This brief seeks the biaxial strain in the (11-20) plane that brings the density of Hf3Sn3N8 (R-3m) to 8.51 g/cm³ within 0.03 g/cm³, using PBE in CP2K. No settings other than -2, -1, 0, +1 and +2 % are available for calculation.

A first run at 0 % yields 8.76 g/cm³. So far the value is too high. It is known that stretching a crystal usually lowers its density. Accordingly, +1 % is tried next and gives 8.63 g/cm³.

From the last two runs, a linear estimate places the target at roughly +1.9 %. The run at +2 %, the nearest setting, yields 8.50 g/cm³. The result is close enough to the target, and no further runs are needed.